This section determines, by PBEsol calculations in the unnamed plane-wave code, the pressure for which the density of states near the Fermi level of YInPt2P (P4/nmm) is 0.509 states/eV per atom, within 0.007 states/eV per atom. Calculations can be carried out only at the following settings: 0, 5, 10 and 15 GPa.

The initial run is made at 0 GPa and gives 0.652 states/eV per atom. At the limit of the range the value obtained was higher than required. The search therefore moves inward to 10 GPa, for which the calculation gives 0.554 states/eV per atom. A straight line through the last two runs reaches the target at about 14.6 GPa. The nearest available setting, 15 GPa, gives 0.509 states/eV per atom. As this is within the tolerance of the target value, no further runs were made. The search required three runs.